I wanted to find out which of 8 crystals that contain silicon had a minimum direct gap of 0.475 eV, within 0.100 eV. The candidates were calculated one at a time with PBE in PySCF. All crystals had first been relaxed with r2SCAN, and these structures were then used for the calculations.

The mean atomic mass of each candidate was already known and is listed in the following table.

\begin{tabular}{lrr}
\hline
candidate & structure & mean atomic mass (u) \\
\hline
SiC & zinc blende & 20 \\
SiGe5 & I-4m2 & 65 \\
SiGe2 & Pm & 58 \\
Si7GeC8 & P3m1 & 23 \\
Si3Ge5 & Pm & 56 \\
Hf2SiSnO8 & I-4m2 & 53 \\
HfSi7C8 & Pm & 29 \\
SiGeN2O & Cc & 29 \\
\hline
\end{tabular}

Since earlier results for crystals that contain silicon mostly paired a higher mean atomic mass with a smaller minimum direct gap, this was used to decide which candidate to try.

First, SiGeN2O was calculated, giving a minimum direct gap of 3.946 eV. Since the result was above the target, I moved to a higher mean atomic mass and took SiGe5 (65 u). This gave 0.470 eV. This matched the target of 0.475 eV, and the search was stopped.